The search concerns PbTiO3 (P4mm) and asks which biaxial strain in the (001) plane brings its in-plane stress to -1.351 GPa, within 0.200 GPa. The answer is obtained from SevenNet-l3i5+D3(BJ) calculations in SevenNet 0.13.0. Calculations are available only at -2, -1, +1 and +2 %.

The first run, at +1 %, gives 1.497 GPa. The value obtained so far is too high. Since more stretching needs more tensile stress, the next setting is -1 %, which gives -0.619 GPa. The last two results, joined by a straight line, point to about -1.7 %. The nearest available setting is used, at -2 %, and gives -1.489 GPa. This satisfies the tolerance. The search therefore ends, having required three runs in total.